**Adjusting the thickness of a film with (110) faces to reach a target minimum direct gap in Cs2PtBr6 (Fm-3m)**

For Cs2PtBr6 (Fm-3m), the aim was to find the thickness of a film with (110) faces at which the minimum direct gap reaches 1.58 eV, to within 0.01 eV. The calculations were made with r2SCAN in VASP. Only the settings 3.9, 7.8, 11.7 and 15.6 Å can be run, and no values in between.

The starting point was 15.6 Å, where the result was 1.56 eV.

7.8 Å was tried next, because the first run, made at the end of the range of settings, gave a value that was too low and left candidates on one side only. It gave 1.89 eV.

As the runs at 7.8 Å and 15.6 Å lie on either side of the target, the next run was at 11.7 Å, between them, giving 1.58 eV.

With this result the target is met within the tolerance, after three runs.